Which of the crystals that contain tin has the wanted density

This section searches 9 crystals that contain tin for one with a density of 4.3 g/cm³. A deviation of 0.2 g/cm³ is allowed. Each candidate is calculated separately with PBE in the unnamed code. The following table gives the mean atomic mass of each candidate, which is already known.

| candidate | mean atomic mass (u) |
|---|---|
| Si2Sn (P-6m2) | 58 |
| Sn3Sb2 (R-3c) | 120 |
| Hf3SnS4 (R-3m) | 98 |
| CdSn2 (fluorite) | 117 |
| AlSn (WC type) | 73 |
| SnPb5O6 (P4mm) | 104 |
| Si4Sn (P4/mmm) | 46 |
| SiSn2 (P-6m2) | 89 |
| Mg3Sn2N2 (P4mm) | 48 |

The choice of candidate follows earlier results. For crystals that contain tin, the mean atomic mass and the density mostly rise together. The first crystal to be calculated is AlSn. It gives 4.8 g/cm³. Since the value is too high, the search moves to a lower mean atomic mass. The next candidate is Mg3Sn2N2, with 48 u. It gives 3.8 g/cm³. A linear estimate from the last two results gives a mean atomic mass of about 60 u. The closest remaining candidate is Si2Sn, at 58 u. Its result is 4.6 g/cm³. After three runs, no matching crystal was found. The search rule and the earlier results set the expected mean atomic mass between 48 u and 58 u. However, no untried candidate has a mean atomic mass in this interval. The nearest result belongs to Si2Sn, with a value of 4.6 g/cm³.